Which of the crystals that contain antimony reaches a given basal-plane lattice thermal conductivity at 300 K

Among 9 crystals that contain antimony, we look for one with a basal-plane lattice thermal conductivity at 300 K of 28.5 W/(m K) within 0.7 W/(m K), calculating the basal-plane lattice thermal conductivity at 300 K with PET-OMAD-S in UPET for one candidate at a time.

Earlier calculations give the Debye temperature of each candidate, as the following table lists.

| candidate | elastic Debye temperature (K) |
|---|---|
| AlGa2SbP2 (I-4m2) | 338 |
| InBSbP (P3m1) | 335 |
| AlIn4Sb5 (R3m) | 205 |
| CaMg2Sb2 (P-3m1) | 281 |
| In2SbP (P-4m2) | 224 |
| AlGa3InSb5 (R3m) | 230 |
| Ga4SbAsP2 (I-42m) | 330 |
| GaAlSb2 (P3m1) | 251 |
| Al4SbAs3 (I-42m) | 342 |

For crystals that contain antimony, earlier results link a higher Debye temperature to a mostly higher basal-plane lattice thermal conductivity at 300 K, and the search relies on this link.

For the first candidate, AlGa3InSb5, the calculation yields 12.5 W/(m K). The result is too low. A higher Debye temperature points to Ga4SbAsP2, with 330 K, and the calculation gives 24.4 W/(m K). This is too low, so we turn to a crystal with a higher Debye temperature: Al4SbAs3, with 342 K, which gives 37.1 W/(m K). A straight line through the last two results crosses the target at a Debye temperature near 334 K. We therefore calculate InBSbP, whose Debye temperature of 335 K is closest, and get 28.3 W/(m K). This crystal is the one the search looks for, so it ends here.